### Searching crystals of the Cu3Au type for a target Fermi velocity

Target: a Fermi velocity of 7.8 ×10⁵ m/s, within 0.2 ×10⁵ m/s, among 12 crystals of the Cu3Au type. Candidates were calculated one by one with PBEsol in VASP.

For each candidate, the mean nearest-neighbour distance from earlier calculations is as follows:

| candidate | mean nearest-neighbour distance (Å) |
|---|---|
| Ta3Ni | 2.8290 |
| Mg3Al | 3.0783 |
| Ni3Pd | 2.5353 |
| YAu3 | 3.0230 |
| Co3W | 2.5099 |
| BaBi3 | 3.5766 |
| Fe3Au | 2.6178 |
| Nb3Cu | 2.8332 |
| LuGa3 | 2.9304 |
| Mn3Pd | 2.5289 |
| ZnNi3 | 2.4909 |
| MnCu3 | 2.5706 |

The choice is guided by earlier results for crystals of the Cu3Au type: in these, a larger mean nearest-neighbour distance usually comes with a higher Fermi velocity.

First up is Co3W: its Fermi velocity comes out at 2.3 ×10⁵ m/s.

The result is below the target, so we moved to Mg3Al, whose mean nearest-neighbour distance is larger at 3.0783 Å. It gives 10.1 ×10⁵ m/s.

A linear estimate from the last two points suggests a mean nearest-neighbour distance near 2.9107 Å. The closest remaining candidate is LuGa3, at 2.9304 Å, giving 7.9 ×10⁵ m/s.

That identifies the crystal sought, and no further candidates are needed.